Bulk modulus across crystals of space group P6_3mc: locating a wanted value

Which of 8 crystals of space group P6_3mc has a bulk modulus of 213.7 GPa, within 6.0 GPa? We answer this by calculating the bulk modulus with PET-OMat-S in UPET, one candidate after the other. Earlier calculations give the volume per atom of each candidate, listed in the table below.

```
candidate  volume per atom (Å³)
ReBC                        8.8
GeSn3C2                    20.3
TaAlC2                     13.3
CaCuBi                     24.4
ScGaAu                     18.7
Zn2CdS3                    22.1
ScTaFe4                    13.6
HfSiC2                     13.4
```

To choose the next candidate, the workflow relies on earlier results for crystals of space group P6_3mc: in these, a larger volume per atom mostly comes with a lower bulk modulus.

The first candidate is ReBC, and its bulk modulus comes out as 364.5 GPa. Too high, so we choose a larger volume per atom. The next candidate is ScGaAu (18.7 Å³), which gives 94.7 GPa. A linear estimate based on the last two results points to a volume per atom of about 14.3 Å³. The nearest candidate still available is ScTaFe4, with 13.6 Å³. It gives 99.8 GPa. That is too low, so the next candidate has a smaller volume per atom: TaAlC2, with 13.3 Å³. It gives 161.2 GPa. After four runs, the workflow stops without finding a suitable crystal. The earlier results and the search rule point to a volume per atom between 8.8 Å³ and 13.3 Å³. No candidate left to try lies in that interval, and the nearest value we obtained was 161.2 GPa, for TaAlC2.